Among 10 crystals of space group I-4, which one reaches a band gap of 1.2 eV, within 0.1 eV? We calculate the band gap with PBE in Quantum ESPRESSO 7.5, candidate by candidate. The crystal structures were relaxed beforehand with LDA.

The mean atomic mass is available for all candidates:

```
candidate   mean atomic mass (u)
Pd3Sb                     110.25
YInAg2Te4                 116.23
Sc2CdS4                    47.22
Pd3P                       87.56
ZnAlBiS4                   61.37
ZnAlBS4                    33.06
ZnAlGaS4                   41.48
Hg2GeSe4                  112.81
ZnAlInS4                   47.92
SrTiSnPbO6                 55.74
```

Among crystals of space group I-4, a higher mean atomic mass mostly goes with a smaller band gap. Earlier results show this. It guides which candidate to try next.

The first candidate is Pd3Sb. Its band gap comes out as 0.0 eV.

Below the target, so we move to a lower mean atomic mass. Pd3P (87.56 u) yields 0.0 eV.

Too low. The next choice is SrTiSnPbO6, whose mean atomic mass is lower, at 55.74 u. Its result is 2.9 eV.

Too high. The next choice is ZnAlBiS4, whose mean atomic mass is higher, at 61.37 u. Its result is 1.2 eV.

That crystal meets the target of 1.2 eV. The search ends after four runs.